For CaF2 (fluorite), the thickness of a film with (110) faces is sought at which the mean nearest-neighbour distance equals 2.2646 Å within 0.0040 Å. All runs use LDA in the unnamed code. Calculations are available only at the following settings: 3.8, 9.4, 15.1 and 20.7 Å.

At 9.4 Å, the starting point, the result is 2.2551 Å.

Since one run cannot show the direction, a second is made at 15.1 Å after this low value. It returns 2.2672 Å. Here the result is close enough to 2.2646 Å to fall within the tolerance, which ends the search.